**Matching the volume per atom of MgFeF4 (Cmmm) to a goal through the strain along [001] under uniaxial stress**

We want to find the strain along [001] under uniaxial stress at which MgFeF4 (Cmmm) has a volume per atom of 11.504 Å³, give or take 0.006 Å³. To find it, we run PBEsol calculations in GPAW. The available settings are limited to -2.25, -1.5, -0.75 and 0 %.

At 0 %, the first calculation yields 11.545 Å³.

Our current value is too high, and stretching a crystal usually gives it more volume. The search therefore moves to −1.5 %, which gives 11.487 Å³.

A straight line through the last two runs reaches the target at about −1.06 %. The nearest setting available is −0.75 %, which gives 11.517 Å³.

The target of 11.504 Å³ sits between the results for −1.5 % and −0.75 %, two neighbouring settings, but neither comes within the tolerance. The search therefore ends with no setting found. The closer result belongs to −0.75 % at 11.517 Å³, and a straight line between the two gives about −1.08 % as the point where the target would be met.

Here is a summary of all the runs above, kept in the order in which they were carried out.

| strain (%) | volume per atom (Å³) |
|---|---|
| 0 | 11.545 |
| −1.5 | 11.487 |
| −0.75 | 11.517 |